We search for the biaxial strain in the (10-10) plane that brings the mean nearest-neighbour distance of In4CdAs4S (R3m) to 2.578 Å, within 0.001 Å, using LDA calculations in CP2K 2026.2. Results can be obtained for 0, +0.5, +1 and +1.5 %, but not for intermediate or other settings.

We start at +1.5 % and obtain 2.586 Å.

The value so far is too high. Since stretching a crystal usually moves its atoms apart, the next setting is +0.5 %, which gives 2.578 Å.

This is within tolerance of the target, 2.578 Å, and the search ends after two runs.